### Finding a target ionisation energy among films that contain bismuth

An ionisation energy of 5.127 eV, within 0.200 eV, is looked for among 10 films that contain bismuth. Candidates are calculated singly with PBEsol in GPAW.

From earlier calculations, the following values of band gap are available for the candidates:

```
candidate         crystal structure                    film  band gap (eV)
Ge2BiSbTe5(010)                  Cm                   6.0 Å            0.6
Sr2Ca2Bi2O(100)                Imm2                   4.8 Å            0.6
NaBiS2(010)                    Fdd2                   8.7 Å            0.9
TlBiCl4(010)                   Cmmm                  10.1 Å            1.9
BiAsTeO2(101)                     –  8 Å, As at the surface            0.7
NbVBi2O8(100)                 I-4m2                   7.4 Å            3.0
BaNaBi(10-10)                 P-62m                  22.3 Å            0.3
Bi2Sb2Te3S3(010)                 Cm                   4.1 Å            1.4
Na3Bi(10-10)               P6_3/mmc                   4.7 Å            0.2
Li3Bi(0001)                P6_3/mmc                   8.5 Å            0.9
```

The candidates were chosen with the help of a trend seen in earlier results for films that contain bismuth: where the band gap is larger, the ionisation energy is mostly higher as well. A first calculation for Ge2BiSbTe5(010) yields 4.508 eV. Since the value is too low, a larger band gap is looked for. NaBiS2(010) (0.9 eV) is chosen and gives 4.805 eV. Following a straight line through the last two results, a band gap of about 1.2 eV should fit. Bi2Sb2Te3S3(010), with 1.4 eV, is the nearest remaining and gives 5.035 eV. With this, the sought crystal is found, and no further candidates were calculated.